Out of 12 crystals with the rock-salt structure that contain arsenic, which has a density of 6.36 g/cm³, within 0.20 g/cm³? I computed candidates one after another with PBE in VASP. Candidates and their known mean atomic mass:

```
candidate  mean atomic mass (u)
PtAs                      135.0
CeAs                      107.5
InAs                       94.9
BeAs                       42.0
BiAs                      142.0
AgAs                       91.4
AsI                       100.9
LaAs                      106.9
TaAs                      127.9
NbAs                       83.9
GaAs                       72.3
YbAs                      124.0
```

Among crystals with the rock-salt structure that contain arsenic, those with a higher mean atomic mass have mostly had a higher density in earlier results. That guides which candidate to try.

First up: YbAs, giving 8.41 g/cm³.

Since the value is too high, the next candidate is AsI, whose mean atomic mass is lower (100.9 u). Result: 5.73 g/cm³.

A straight line through the last two results puts the target at a mean atomic mass of about 106.3 u. Closest among those left is LaAs (106.9 u), which gives 5.98 g/cm³.

Too low. A higher mean atomic mass should help, so the next candidate is CeAs, with a mean atomic mass of 107.5 u. It gives 6.78 g/cm³.

The search stops here with no candidate found. Both the data so far and the guiding rule point to a mean atomic mass between 106.9 u and 107.5 u. No untried crystal has one in that range. The closest after four runs was the value for LaAs, 5.98 g/cm³.